Crystals of space group P-4m2: screening by shear modulus

Target shear modulus: 16.02 GPa, within 1.00 GPa. Candidates: 8 crystals of space group P-4m2. Calculated one by one, LDA, GPAW. Known from earlier runs: the mean nearest-neighbour distance of each candidate. See the table.

```
candidate,mean nearest-neighbour distance (Å)
ZnCdTe2,2.64
In2AsP,2.55
HgCdTe2,2.77
TiSiC2,1.92
Al2AsP,2.38
AlInBi2,2.77
GaInSb2,2.67
Ga2AsP,2.38
```

Among crystals of space group P-4m2, earlier results link a larger mean nearest-neighbour distance to a lower shear modulus in most cases. The choice follows this.

First candidate: TiSiC2. Shear modulus: 58.41 GPa. Too high. Next comes GaInSb2, whose mean nearest-neighbour distance is larger at 2.67 Å. Its result is 25.20 GPa. The value is too high. With a larger mean nearest-neighbour distance of 2.77 Å, HgCdTe2 is next and gives 15.34 GPa. This is the crystal we were looking for. The search ends.